Which of 8 crystals that contain calcium has a band gap of 3.7 eV, within 0.1 eV? The band gap is calculated for one candidate at a time, with LDA in the unnamed code. Table of volumes per atom, one per candidate, from earlier calculations:

```
candidate  structure  volume per atom (Å³)
CaTiO3          Pnma                 10.68
CaC4O4      I4_1/amd                 12.90
CaO        rock salt                 13.04
CaMg          P4/mmm                 28.72
Ca3Mg          P-6m2                 34.28
CaSe       rock salt                 24.27
CaMg            R-3m                 30.19
CaZn2Sb2       P-3m1                 23.78
```

Earlier results for crystals that contain calcium show a trend. Those with a larger volume per atom mostly have a smaller band gap. This guides the choice of the next candidate.

First: CaSe. Result: 1.7 eV.

The value is too low, so the search moves to a smaller volume per atom. CaC4O4 has 12.90 Å³, and its result is 3.7 eV.

This is the crystal the search was for. The search ends.